The question is which of 10 crystals of space group R3m has a minimum optical phonon frequency of 42.19 cm⁻¹, to within 2.00 cm⁻¹. Candidates are calculated one after the other with PET-OMat-S in UPET 0.3.1.

Previous calculations have determined the bulk modulus of all candidates. The table gives these results.

| candidate | bulk modulus (GPa) |
|---|---|
| Al5Ga2N7 | 184 |
| WMoGe | 161 |
| NiSnAs2 | 66 |
| GaB3SbAs3 | 95 |
| Y2Ni2BiSb | 83 |
| Al6GaSb2As5 | 59 |
| Si2Ge7Sn | 57 |
| Ga3InBAs5 | 62 |
| LaZnFeO4 | 125 |
| Be2Cd5S7 | 58 |

Earlier work on crystals of space group R3m links the bulk modulus to the minimum optical phonon frequency. Where the bulk modulus is higher, the minimum optical phonon frequency is mostly higher as well. This guides the selection.

The calculation begins with WMoGe and yields 91.95 cm⁻¹.

The target lies below this value. The next crystal should have a lower bulk modulus, and Y2Ni2BiSb, at 83 GPa, is chosen. Its result is 94.72 cm⁻¹.

The rule of thumb fails for Y2Ni2BiSb, whose result lies further from the target. Other factors besides the bulk modulus must play a role. The search proceeds. Since the result is too high, a candidate with a lower bulk modulus is chosen. Si2Ge7Sn has a bulk modulus of 57 GPa and gives 37.21 cm⁻¹.

A linear estimate based on the two most recent results suggests a bulk modulus of about 59 GPa. The nearest remaining crystal is Al6GaSb2As5, whose bulk modulus is 59 GPa. It gives 34.50 cm⁻¹.

The result for Al6GaSb2As5 moved away from the target, against the rule of thumb. The bulk modulus is therefore not all that counts. The search goes on. Since the result is too low, a candidate with a higher bulk modulus is chosen. NiSnAs2 has a bulk modulus of 66 GPa and gives 41.46 cm⁻¹.

With this result the sought crystal is found. The search is complete.